# Finding the share of Ga replaced by B that gives GaN (zinc blende) a target band gap

We want the share of Ga replaced by B at which GaN (zinc blende) has a band gap of 3.87 eV, give or take 0.10 eV. The runs below use HSE06 in VASP. For this one, runs can be done at 0, 25, 50, 75 and 100 % and nowhere in between.

The first run, at 0 %, gives 3.04 eV.

Since the opening run sat at an extreme of the available settings and fell short, there is only one direction left to go. The next choice is therefore 25 %, which gives 3.91 eV.

That meets the target within the tolerance, and the search ends here.

An interpolation between the runs puts exactly 3.87 eV near 23.9 %.